At which strain along [110] under uniaxial stress does the volume per atom of BeSO4 (I-4) come to 12.21 Å³, within 0.02 Å³? We answer this with calculations using MACE-MPA-0 in MACE. Runs are possible only at -3, -2, -1 and 0 %, and the search therefore stays within this set.

At 0 %, the first calculation yields 12.37 Å³.

The current value is too high. Since stretching a crystal usually gives it more volume, the search moves to −2 %, which gives 12.17 Å³.

The target lies between the results at −2 % and 0 %, so we run next at −1 %, between them. It gives 12.27 Å³.

Neither −2 % nor −1 % gives a result within the tolerance, although the target of 12.21 Å³ lies between them and no setting exists in between. The closer of the two is −2 % with 12.17 Å³. Drawing a straight line between both results, we estimate −1.6 %.

The table that follows gives the complete list of runs, ordered as we perform them.

| strain (%) | volume per atom (Å³) |
|---|---|
| 0 | 12.37 |
| −2 | 12.17 |
| −1 | 12.27 |